**Solution sheet: maximum zone-centre phonon frequency without LO shift of crystals that contain sodium**

Goal: a maximum zone-centre phonon frequency without LO shift of 948 cm⁻¹, within 30 cm⁻¹. Candidates: 8 crystals that contain sodium. Method: PET-MAD-S 1.6 in UPET 0.3.1, one candidate per run. We already have the volume per atom of each candidate from earlier calculations. They are listed below.

| candidate | structure | volume per atom (Å³) |
|---|---|---|
| Na2Ag2TeSe | P4mm | 23.75 |
| Cs3Na2Cl5 | P4/mmm | 29.69 |
| NaScW2O8 | I-4 | 11.69 |
| NaBrF2 | R-3m | 18.25 |
| NaTlPb2I6 | P4/mmm | 49.59 |
| Na2InBC2 | P-6m2 | 14.68 |
| NaNbSeS | P-6m2 | 19.10 |
| NaTiCuN2 | P-4m2 | 14.12 |

We choose by volume per atom. For crystals that contain sodium, a larger volume per atom has mostly gone with a lower maximum zone-centre phonon frequency without LO shift.

The first candidate is Na2Ag2TeSe. Its maximum zone-centre phonon frequency without LO shift comes out as 167 cm⁻¹. Too low. Next is NaScW2O8, whose volume per atom is smaller (11.69 Å³). The result is 928 cm⁻¹. So this is the crystal we wanted. It meets 948 cm⁻¹.